The lattice parameter a of InFe (P6/mmm) is calculated at several values of share of In replaced by Pb with PET-OMat-S in UPET, until it reaches 5.277 Å to within 0.005 Å. The settings open to calculation are limited to 0, 16.7, 50, 83.3 and 100 %.

The initial calculation, at 50 %, returns 5.328 Å. The value is above the target. One run alone does not indicate the direction, so a second is made at 83.3 %, giving 5.420 Å. A straight line through the last two runs reaches the target at about 32 %. The nearest available setting is 16.7 %, which gives 5.286 Å. The last step went the right way but not far enough, so the next run is at 0 %. It gives 5.274 Å. The result is within the tolerance, and no further runs are needed.